We wanted to find the biaxial strain in the (001) plane at which Se2S (C2) had a density of 4.31 g/cm³, give or take 0.01 g/cm³. For that we ran PBE+D3(BJ) in SIESTA. Only the settings -3, -2, -1 and 0 % are admissible for the calculations.

The first run, at −2 %, gave 4.44 g/cm³. At this point the value was too high. We knew that stretching a crystal usually lowers its density, so we moved to 0 %, which gave 4.31 g/cm³. That fell inside the tolerance, and we were done after two runs.